## Screening crystals that contain fluorine by band gap

Which of 11 crystals that contain fluorine has a band gap of 9.0 eV, within 0.3 eV? The band gap is calculated with Hartree–Fock in the unnamed code, one candidate at a time.

Each candidate's mean atomic mass is already available. Here they are.

| candidate | structure | mean atomic mass (u) |
|---|---|---|
| ZnF2 | rutile | 34.5 |
| KZnF3 | cubic perovskite | 32.3 |
| RbZnF3 | cubic perovskite | 41.6 |
| HgF2 | fluorite | 79.5 |
| SrMgF4 | Cmc2_1 | 31.3 |
| SrF2 | fluorite | 41.9 |
| BeF2 | P3_121 | 15.7 |
| PbF2 | fluorite | 81.7 |
| CaZnF4 | I4_1/a | 30.2 |
| KMgF3 | cubic perovskite | 24.1 |
| TlF | Pbcm | 111.7 |

For crystals that contain fluorine, earlier data suggest the mean atomic mass and the band gap mostly move in opposite directions: a higher mean atomic mass usually means a smaller band gap. This steers the search.

First up is SrF2, which gives 18.4 eV. The result is above the target. Moving to a higher mean atomic mass, we try TlF (111.7 u), which gives 9.1 eV. That is a match, which ends the search after two runs.